The task: find the pressure at which Li2TiMoO6 (P4/mmm) has a volume per atom of 11.454 Å³, within 0.050 Å³. We calculate with vdW-DF in SIESTA 5.4.2. The answer has to come from a fixed set of settings, because runs are possible only at 0, 5, 10 and 20 GPa.

At 0 GPa, our first run yields 11.806 Å³. The last value is too high, and pressure lowers the volume per atom. So we step to 5 GPa, where the calculation returns 11.471 Å³. We are now within the tolerance, so no further run is needed. The search takes two runs in total.